Finding the share of Te replaced by S that gives HgTe (zinc blende) a prescribed density

The question to be answered is at which share of Te replaced by S the density of HgTe (zinc blende) reaches 7.813 g/cm³, within 0.010 g/cm³. It is answered by calculations with PET-OMAD-S in UPET. The settings at which a calculation may be performed are restricted to 0, 25, 50, 75 and 100 %.

The search is begun at 0 %, where 7.861 g/cm³ is found. The first run was made at the extreme setting, and the value obtained is too high. Only settings on one side remain, so 50 % is taken next. It gives 7.814 g/cm³. The target of 7.813 g/cm³ is thus met within the tolerance, and the search is complete after two runs.